Search over 10 crystals with the Heusler structure for a Fermi velocity of 3.4 ×10⁵ m/s within 0.4 ×10⁵ m/s. Method: PBEsol in Quantum ESPRESSO, one candidate per run. Volume per atom for each candidate, from earlier calculations:

| candidate | volume per atom (Å³) |
|---|---|
| LiGa2Ru | 13.37 |
| CrAlFe2 | 10.96 |
| ScAlAu2 | 17.19 |
| NbMn2Al | 13.01 |
| LiIn2Pt | 17.20 |
| MgZn2Ag | 15.68 |
| CuAu2Sn | 17.27 |
| MgNi2Sb | 14.18 |
| NiCu2Sn | 13.32 |
| CrAlRu2 | 12.86 |

Guide: for crystals with the Heusler structure, earlier results show a higher Fermi velocity mostly where the volume per atom is larger.

For CuAu2Sn, tried first, the Fermi velocity comes out at 9.2 ×10⁵ m/s. The result is too high. NiCu2Sn, with the smaller volume per atom of 13.32 Å³, follows and gives 7.6 ×10⁵ m/s. Above the target, so a smaller volume per atom is needed: CrAlFe2, at 10.96 Å³, gives 1.3 ×10⁵ m/s. Too low, hence CrAlRu2, with volume per atom 12.86 Å³, which is larger. It gives 1.9 ×10⁵ m/s. The result is too low. NbMn2Al, with the larger volume per atom of 13.01 Å³, follows and gives 2.3 ×10⁵ m/s. After five runs, the search ends without a match for 3.4 ×10⁵ m/s. By the results and the guiding rule, the volume per atom should fall between 13.01 Å³ and 13.32 Å³. No untried candidate has a volume per atom there. The nearest result was that of NbMn2Al, at 2.3 ×10⁵ m/s.